Calculations with PBEsol in the unnamed code were used to find the share of Se replaced by S at which YCuSeO (P4/nmm) has a band gap of 1.55 eV, within 0.01 eV. Only the settings 0, 25, 50, 75 and 100 % can be computed.

We started at 25 % and obtained 1.38 eV. The result fell short of the target. A second run at 0 % was needed to see which way to move, and it gave 1.32 eV.

The last two runs define a straight line that meets the target at roughly 96 %. The nearest setting we could use was 100 %, and it gave 1.55 eV. This lies within the tolerance of the target value. No further runs are needed.